# Picking a crystal with a given density from crystals of space group P-6m2 that contain oxygen

Using SevenNet-0 in SevenNet 0.13.0, we calculate the density of 14 crystals of space group P-6m2 that contain oxygen one by one until one comes within 0.500 g/cm³ of 9.800 g/cm³. The table below gives the mean atomic mass of each candidate, which is known beforehand.

| candidate | mean atomic mass (u) |
|---|---|
| K2SeO | 43.29 |
| Ta2CO | 97.48 |
| Sc2AlInO6 | 32.77 |
| KZn4AsO3 | 47.06 |
| Tl2AgAuO4 | 97.20 |
| KSrSiO3F | 31.69 |
| TiGeO4 | 30.75 |
| La4N2O3 | 70.18 |
| HfSiO4 | 45.10 |
| AlAu2PbO4 | 86.51 |
| BaSrCo2O6 | 43.88 |
| W2CO | 98.92 |
| ZnIn2SnO6 | 50.97 |
| Al2CO | 20.49 |

To choose among the candidates, we lean on earlier results for crystals of space group P-6m2 that contain oxygen. In those, a higher mean atomic mass mostly came with a higher density. We start with KZn4AsO3, which gives 4.447 g/cm³. That is too low. The next candidate, AlAu2PbO4, has a higher mean atomic mass (86.51 u) and gives 10.113 g/cm³. This crystal meets the target of 9.800 g/cm³ within the tolerance, and the search ends.